# Screening crystals that contain gallium for a given band gap

My goal was to find, among 13 crystals that contain gallium, one whose band gap comes to 0.427 eV within 0.100 eV. I ran PBE calculations in Quantum ESPRESSO for one candidate at a time. All structures had been relaxed with PBEsol first, and I used them as they were.

The mean atomic mass is already known for every candidate, and I list it below.

```
candidate,structure,mean atomic mass (u)
GaIn4Sb5,Imm2,113.8
Ga3AsP2,P3m1,57.7
BaGa2,P4/nmm,92.3
Ga2In3N5,C2/m,55.4
Sc4AlGaN6,Cm,30.0
GaTlTeSe,Fmmm,120.2
Sc2GaN3,Pm,33.6
Al5Ga2Sb2As5,R3m,63.7
GaCuS2,I-42d,49.3
ScGaIn2O6,R3,44.0
Sc2GaPt8Sb,R3m,153.5
Sr2MnGaO5F,Pmmm,39.9
La2AlGaO6,I4/m,47.1
```

I chose with one rule in mind: for crystals that contain gallium, earlier results show the mean atomic mass and the band gap mostly move in opposite directions, so a higher mean atomic mass points to a smaller band gap. I started with GaTlTeSe, whose band gap came out at 0.300 eV. Too low. Next I took GaIn4Sb5, whose mean atomic mass is lower (113.8 u), and got 0.000 eV. This didn't follow the rule: GaIn4Sb5 took me further from the target. Evidently mean atomic mass doesn't decide everything, so I continued. As the last result was too low, the search moved to a lower mean atomic mass and took BaGa2 (92.3 u), giving 0.000 eV. That was too low. I tried Al5Ga2Sb2As5 next, with a mean atomic mass of 63.7 u, which is lower, and found 0.363 eV. That makes this the crystal I was after, matching 0.427 eV closely enough.